## Finding the pressure that gives TiSiSn2O8 (P3m1) the right density

The question is which pressure gives TiSiSn2O8 (P3m1) a density of 2.61 g/cm³, within a tolerance of 0.01 g/cm³. Each step is a calculation with PBEsol, carried out in the unnamed plane-wave code. Because runs can only be performed at 0, 1, 2, 3 and 4 GPa, the question comes down to choosing among these settings.

A first calculation at 3 GPa yields 2.59 g/cm³.

It is known that pressure raises the density. Since the value found so far is too low, the search shifts accordingly to 4 GPa, where the result is 2.61 g/cm³.

This is within the tolerance of the target value, so no further runs are needed.